The aim is a lattice parameter a of 3.1986 Å (tolerance 0.0200 Å) for Mg (hcp), to be reached by adjusting the share of Mg replaced by Al. All runs are carried out with GPAW 26.7.0 at the PBE level. Calculations are available only at the settings 0, 37.5, 62.5, 87.5 and 100 %.

The initial run is carried out at 37.5 % and gives 3.0406 Å. This is too low. Since one run does not show which direction to take, a second run is made at 62.5 %, giving 2.9782 Å. Moving this way led away from the target, so the next run is made at 0 %, yielding 3.1907 Å. The result agrees with the target, 3.1986 Å, to within the tolerance. The search is therefore stopped.